Matching a target effective electron mass within crystals that contain arsenic

The search looks among 15 crystals that contain arsenic for one with an effective electron mass of 0.88 mₑ, to within 0.04 mₑ. Candidates are calculated one after the other with rev-vdW-DF2 in Quantum ESPRESSO. The candidates and their band gap, as found in earlier calculations, are as follows.

| candidate | band gap (eV) |
|---|---|
| Ga2B2AsN3 (P-6m2) | 0.7 |
| Ga2B2AsN3 (Pmm2) | 1.2 |
| AlBAsN (Amm2) | 1.4 |
| Al4B4AsN7 (Pmm2) | 1.2 |
| BAs (P3m1) | 0.5 |
| As2S3 (P2_1/c) | 1.6 |
| AlB3As2N2 (Pmm2) | 0.3 |
| As2Te2Se (R-3m) | 0.3 |
| ScInAsCl (R3m) | 1.3 |
| AlB3AsN3 (Imm2) | 1.0 |
| GaBAsN (Amm2) | 1.4 |
| AlAsPN (P3m1) | 0.6 |
| PtAsF (P3m1) | 0.5 |
| B6AsN5 (P-6m2) | 0.3 |
| GaAsP2S6 (P2_1) | 0.9 |

The choice is guided by a trend seen in earlier results for crystals that contain arsenic: those with a larger band gap mostly show a larger effective electron mass.

The first candidate is PtAsF, with an effective electron mass of 0.75 mₑ. That is too low, so a crystal with a larger band gap comes next: Ga2B2AsN3 (P-6m2), whose band gap is 0.7 eV. It gives 0.19 mₑ. With Ga2B2AsN3 (P-6m2), the value moved the wrong way despite the rule of thumb, showing that the band gap alone does not decide the outcome. The search continues from here. To bring the value up, a crystal with a larger band gap is chosen: As2S3, at 1.6 eV. It gives 0.89 mₑ. This crystal is the one that was looked for, so the search ends after three runs.